## Finding the biaxial strain in the (0001) plane at which Nb2N (P-31m) attains a chosen volume per atom

Using PBEsol in the unnamed code, I searched for the biaxial strain in the (0001) plane at which the calculated volume per atom of Nb2N (P-31m) equals 13.445 Å³ to within 0.040 Å³. Calculations can be carried out only at the following settings: -2.4, -1.2, 0, +1.2 and +2.4 %.

The first run, at -1.2 %, gave 13.004 Å³. Given that stretching a crystal usually gives it more volume, and that the value so far was too low, the appropriate next setting was +1.2 %. At this setting I found 13.372 Å³. Since the change was in the right direction but too small, I pushed further, to +2.4 %, and found 13.556 Å³. No available setting reached the target. The neighbouring settings +1.2 % and +2.4 % gave results on either side of 13.445 Å³, but neither fell within the tolerance. The closer of the two was +1.2 %, with 13.372 Å³, and a linear interpolation between them places the target at about +1.7 %.